At which thickness of a film with (110) faces does GaP (zinc blende) reach an electron affinity of 5.084 eV, within 0.040 eV? PBEsol calculations in VASP answer this. Only the settings 5.8, 9.6, 13.5 and 17.3 Å are available for runs.

First, at 9.6 Å, the result is 4.459 eV. This is too low. To find the direction, a second run at 17.3 Å gives 4.335 eV. Reversing direction, the run at 5.8 Å gives 5.092 eV. The result is close enough to 5.084 eV, so the search is complete after three runs.